### Among crystals of space group Cm that contain germanium, a crystal with a given minimum direct gap

Which of 9 crystals of space group Cm that contain germanium has a minimum direct gap of 1.041 eV, within 0.100 eV? The minimum direct gap is calculated with optB88-vdW in VASP 6.6.1 for one candidate at a time. The structures used here had been relaxed beforehand with PBE. The following table gives the known mean atomic mass of each candidate.

<table>
<tr><th>candidate</th><th>mean atomic mass (u)</th></tr>
<tr><td>SiGeN2O</td><td>28.9</td></tr>
<tr><td>GeSn3O8</td><td>46.4</td></tr>
<tr><td>Ti3GeO8</td><td>28.7</td></tr>
<tr><td>Hf3GeO8</td><td>61.3</td></tr>
<tr><td>GePb3TeSe3</td><td>132.3</td></tr>
<tr><td>SiGe</td><td>50.4</td></tr>
<tr><td>Ge2TeS</td><td>76.2</td></tr>
<tr><td>Y2GeSnO7</td><td>43.7</td></tr>
<tr><td>Si9Ge</td><td>32.5</td></tr>
</table>

For crystals of space group Cm that contain germanium, earlier results indicate that the minimum direct gap is mostly smaller where the mean atomic mass is higher. The search uses this as a guide.

To begin with, GePb3TeSe3 is calculated and yields 0.268 eV. That is too low, so a crystal with a lower mean atomic mass comes next: Ge2TeS, whose mean atomic mass is 76.2 u. It gives 0.774 eV. By a linear estimate from the last two results, the target corresponds to a mean atomic mass of about 46.6 u. The closest remaining candidate, GeSn3O8 at 46.4 u, gives 0.963 eV. The crystal thus meets the target within the tolerance, and the search ended.